Among 9 bromine vacancies, we look for a defect formation energy of 4.3 eV, allowing 0.1 eV. Candidates are calculated one after another with r2SCAN in VASP 6.6.1. The table below lists the maximum shift of a host atom for every candidate, taken from earlier calculations.

| candidate | crystal structure | defect | max. shift of a host atom (Å) |
|---|---|---|---|
| Cs2PtBr6 | Fm-3m | Br vacancy, cell of 35 atoms | 0.20 |
| Cs2ScCoBr6 | P-3m1 | Br vacancy, cell of 29 atoms | 0.31 |
| LiBr | wurtzite | Br vacancy, cell of 35 atoms | 0.17 |
| Rb2TeBr6 | Fm-3m | Br vacancy, cell of 35 atoms | 0.29 |
| SrHBr | P4/nmm | Br vacancy, cell of 23 atoms | 0.07 |
| CaBr2 | P4_2/mnm | Br vacancy, cell of 23 atoms | 0.13 |
| Cs2BrCl | P4/mmm | Br vacancy, cell of 31 atoms | 0.01 |
| Li6BrClO2 | P4/mmm | Br vacancy, cell of 39 atoms | 0.04 |
| Na6BrClO2 | Fm-3m | Br vacancy, cell of 39 atoms | 0.01 |

Among bromine vacancies, a larger maximum shift of a host atom has mostly gone with a lower defect formation energy in earlier results. We use this to pick candidates.

We start with the Br vacancy in Cs2PtBr6, which gives 1.5 eV. Since the value falls short, we try the Br vacancy in Cs2BrCl, whose maximum shift of a host atom is smaller at 0.01 Å. It gives 4.6 eV. Drawing a straight line through the latest two results gives a maximum shift of a host atom of about 0.03 Å. We calculate the Br vacancy in Li6BrClO2 (0.04 Å) and obtain 4.3 eV. This is the crystal we were after, which completes the search.